At which strain along [11-20] under uniaxial stress does the Fermi velocity of RuMo (WC type) reach 4.98 ×10⁵ m/s, within 0.02 ×10⁵ m/s? Calculations with LDA in FLEUR MaX-R8.1 answer this. A relaxation with PBEsol precedes these calculations and supplies the structures. Only the settings -2, -1, 0, +1 and +2 % are available for a run, and the search stays within them.

A first run at 0 % returns 5.11 ×10⁵ m/s. The result lies above the target, and one run leaves the direction open. We therefore calculate at -1 % and find 5.17 ×10⁵ m/s. A linear estimate from the last two runs puts the target near +2.2 %. We run the nearest available setting, +2 %, and obtain 4.93 ×10⁵ m/s. A linear estimate gives about +1.4 %. Since +1 % is the nearest available setting, we run it and get 5.02 ×10⁵ m/s. Since 4.98 ×10⁵ m/s falls between the results of the adjacent settings +1 % and +2 %, and both lie outside the tolerance, no setting succeeds. The nearest is +1 % with 5.02 ×10⁵ m/s. A linear estimate puts the target at roughly +1.4 %.